Adjusting the uniaxial stress of GaN (zinc blende) by varying the strain along [110] under uniaxial stress

The task is to find the strain along [110] under uniaxial stress at which GaN (zinc blende) has a uniaxial stress of 3.35 GPa, allowing a deviation of 0.40 GPa. To do so, we perform calculations with Stillinger-Weber in LAMMPS. It should be kept in mind that runs are possible at -1.6, -0.8, +0.8 and +1.6 % and at no other settings.

We begin at -1.6 % and obtain -4.58 GPa.

The value so far is too low. We know that more stretching needs more tensile stress, so the next setting to try is -0.8 %. It gives -2.29 GPa.

A linear estimate from the last two runs places the target near +1.17 %. The closest setting we can use is +0.8 %, and there the result is 2.33 GPa.

Since the last step brought us closer without reaching the target, we continue in the same direction to +1.6 %. The result is 4.46 GPa.

The search ends without a setting that meets the tolerance. The target of 3.35 GPa lies between the results for +0.8 % and +1.6 %, which are neighbouring settings, but neither result is close enough. The closer of the two is +0.8 %, with 2.33 GPa. A straight line between the two results reaches the target at about +1.18 %.